The aim is to locate the strain along [001] under uniaxial stress for which HfO2 (P4_2/nmc) has a band gap of 4.597 eV, accurate to 0.002 eV, and VASP 6.6.1 calculations at the PBEsol level serve this purpose. Calculations are available only at -1, 0, +1 and +2 %, so the answer has to be drawn from these settings.

Starting at 0 %, one obtains 4.585 eV. Being too low, the value calls for a second run to find the direction, and at −1 % this yields 4.513 eV. Reversing direction after a step the wrong way, the search continues at +1 % and obtains 4.592 eV. The last step did not go far enough, so the search advances to +2 %, obtaining 4.596 eV. This value is within the tolerance of the target, so no further runs were needed, and the search was complete after four runs.